## Finding the share of N replaced by Se at which YScAlN3 (P3m1) reaches a target lattice parameter a

To answer at which share of N replaced by Se the lattice parameter a of YScAlN3 (P3m1) reaches 3.2565 Å within 0.0030 Å, runs with PBE in Quantum ESPRESSO are carried out. Within this work, runs are possible at 0, 3.7, 8.33 and 16.67 % and at no other settings.

Starting at 0 %, the calculation gives 3.2093 Å. Because the opening run already used the outermost setting and came out too low, the search could move in one direction only. The next run used 8.33 %, with the result 3.2568 Å. Since this result is close enough to the target of 3.2565 Å, the search ends. Exactly 3.2565 Å would follow, by interpolation between the runs, at about 8.28 %.